Going through crystals of three elements to match a minimum direct gap

Which of 11 crystals of three elements has a minimum direct gap of 4.887 eV, within 0.200 eV? To find out, we run HSE06@PBE calculations in GPAW 26.7.0, one candidate per run. For the structures, we used ones already relaxed with PBEsol, a separate method from the one used here. Already known for each candidate is its mean atomic mass, shown below.

\begin{tabular}{lr}
\hline
candidate & mean atomic mass (u) \\
\hline
ZrHfS4 (I4\_1/a) & 66.3 \\
CaSeO4 (P6\_222) & 30.5 \\
Ga5InN6 (P31m) & 45.6 \\
Al7InN8 (P3m1) & 26.0 \\
AlHO2 (Pa-3) & 15.0 \\
GaBiO3 (Imma) & 65.3 \\
NbAlO4 (P-42\_1m) & 30.6 \\
Mg2SiO4 (spinel) & 20.1 \\
CaCN2 (R-3m) & 20.0 \\
Na2Be3S4 (P-6m2) & 22.4 \\
Cs2NaI3 (P-3m1) & 111.6 \\
\hline
\end{tabular}

Because earlier results for crystals of three elements show a higher mean atomic mass mostly paired with a smaller minimum direct gap, the mean atomic mass guides which candidate to try. Starting with GaBiO3, we get a minimum direct gap of 2.928 eV. This undershoots. The search turns to NbAlO4, whose mean atomic mass is lower at 30.6 u. The result is 4.990 eV. That matches 4.887 eV, so the search ends here after two runs.